The question addressed here is which of 10 crystals of space group P3m1 that contain carbon has a mean nearest-neighbour distance of 2.4387 Å, within 0.0100 Å. The mean nearest-neighbour distance is calculated with rev-vdW-DF2 in CP2K 2026.2 for one candidate at a time. For all candidates the mean atomic mass is known in advance, as the following table shows.

| candidate | mean atomic mass (u) |
|---|---|
| Si3GeSnC3 | 38.95 |
| VMoC | 52.97 |
| HfNbCN | 74.35 |
| HfTaCN | 96.36 |
| ZrSi2Te8C | 98.35 |
| ZrMoCN | 53.30 |
| SiSnPbC | 91.50 |
| HfVCN | 63.86 |
| Ge2Sn5C3 | 77.48 |
| Si3Ge2Pb3C4 | 74.93 |

Among crystals of space group P3m1 that contain carbon, a higher mean atomic mass has mostly gone together with a larger mean nearest-neighbour distance in earlier results, which provides a guide for the search. The search opens with Si3GeSnC3, for which the mean nearest-neighbour distance comes to 2.0193 Å. With the value too low, the next choice is ZrSi2Te8C, which has a higher mean atomic mass of 98.35 u and gives 2.4365 Å. This crystal thus meets the target of 2.4387 Å, which concludes the search.